**Sr3Ru2SnO9 (Cmmm): finding the biaxial strain in the (001) plane that gives a chosen volume per atom**

The task is to find the biaxial strain in the (001) plane that gives Sr3Ru2SnO9 (Cmmm) a volume per atom of 13.251 Å³, to within 0.020 Å³. The volume per atom is calculated with MACE-MPA-0 in MACE. Calculations can be run only at the settings -1.5, -0.75, 0, +0.75 and +1.5 %.

Starting at +0.75 %, we obtain 13.182 Å³. The value so far is too low. It is known that stretching a crystal usually gives it more volume. The next setting is therefore +1.5 %, on the side this points to. It gives 13.293 Å³. Between the neighbouring settings +0.75 % and +1.5 %, the result passes the target of 13.251 Å³. Neither setting comes within the tolerance. The closest value belongs to +1.5 % and is 13.293 Å³. An estimate by straight-line interpolation gives about +1.22 % for the target.